# Selecting from crystals of space group I4mm by Young's modulus

This search covers 8 crystals of space group I4mm. We seek a Young's modulus of 54.3 GPa within 8.0 GPa. Each candidate is calculated in turn with PET-OMat-S in UPET.

Earlier calculations give the volume per atom of each candidate:

| candidate | volume per atom (Å³) |
|---|---|
| CoNiPt | 12.59 |
| AlCoCu | 11.94 |
| BaCuSn3 | 27.58 |
| Mn4Fe3Co4Ni4Cu | 11.79 |
| Ti2NbC2N | 10.49 |
| Fe2Ni2Ru | 11.79 |
| LaRhSn3 | 25.61 |
| EuGaNi2Si | 16.57 |

This trend holds for crystals of space group I4mm in earlier results: a larger volume per atom mostly means a lower Young's modulus. It guides the next choice.

1. First, Mn4Fe3Co4Ni4Cu: the Young's modulus is 157.1 GPa.
2. Since the value is too high, we try EuGaNi2Si. Its volume per atom of 16.57 Å³ is larger. The result is 86.7 GPa.
3. Too high, so a crystal with a larger volume per atom is tried: LaRhSn3, at 25.61 Å³, which gives 57.6 GPa.

This crystal matches the target of 54.3 GPa. No further candidates are needed.